The aim is to find the strain along [1-100] under uniaxial stress that brings the mean nearest-neighbour distance of SiGe5N8 (R-3m) to 1.887 Å, within a tolerance of 0.001 Å. The calculations are carried out with r2SCAN in VASP. Only the settings -3.6, -2.4, -1.2 and 0 % were available for the calculations.

Starting at 0 %, the calculation yielded 1.906 Å. Given that stretching a crystal usually moves its atoms apart, a value that is too high indicates on which side the next setting should lie. Accordingly, -2.4 % was chosen and gave 1.895 Å.

A straight line through the last two runs reaches the target at about -4.1 %. The nearest available setting, -3.6 %, gave 1.887 Å. The target is thus met within the tolerance, and the search concludes.

For reference, all runs are collected in the following table in chronological order.

```json
[
  {"strain (%)": 0, "mean nearest-neighbour distance (Å)": 1.906},
  {"strain (%)": -2.4, "mean nearest-neighbour distance (Å)": 1.895},
  {"strain (%)": -3.6, "mean nearest-neighbour distance (Å)": 1.887}
]
```